## Searching crystals of four elements for a chosen mean nearest-neighbour distance

We search 11 crystals of four elements for one with a mean nearest-neighbour distance of 2.738 Å, within 0.030 Å. One candidate at a time is calculated with PBE in GPAW 26.7.0. The mean atomic mass is known for all candidates and is given below.

| candidate | structure | mean atomic mass (u) |
|---|---|---|
| ScZr2TaO8 | I-4 | 44.7 |
| MgZn2SnO4 | C2/m | 42.2 |
| Al2SnPbO6 | R3 | 47.6 |
| AlGa2InAs4 | P-42m | 72.6 |
| KCuTe2H2 | Pm | 60.0 |
| Al4AgPtRu2 | R-3m | 76.6 |
| TiTaAl3Ag | Amm2 | 69.6 |
| Ta2Nb4AsP5 | Cm | 80.3 |
| Be3CdSe2S2 | P3m1 | 45.2 |
| Na2Sb2TeS3 | Cm | 64.2 |
| ZrTaVSi6 | P2 | 54.6 |

For crystals of four elements, earlier results give a useful rule: when the mean atomic mass is higher, the mean nearest-neighbour distance is mostly larger too. The choice below follows this rule.

1. Starting with Be3CdSe2S2, we obtain 2.197 Å.
2. To raise the result, we choose a higher mean atomic mass. The candidate TiTaAl3Ag (69.6 u) gives 2.756 Å.

This matches the target of 2.738 Å within the tolerance, so this crystal is the one we are looking for.